We search for the share of Pt replaced by Ni that brings the density of AuPdPt2 (Pmm2) to 16.0 g/cm³ within 0.3 g/cm³, using EAM in LAMMPS. The available runs cover 0, 25, 50, 75 and 100 % and no settings in between.

The search begins at 25 %, which gives 17.4 g/cm³. That is too high, and one run does not show which way to go, so the second run uses 75 %. It gives 14.5 g/cm³. A linear estimate from the last two results points to roughly 49 %, so the next run goes to 50 %, the closest available setting, and returns 16.0 g/cm³. This is close enough to 16.0 g/cm³ to meet the tolerance, so no further runs follow.

All runs described so far appear in the table below in the order they were made.

```
share replaced (%)	density (g/cm³)
25	17.4
75	14.5
50	16.0
```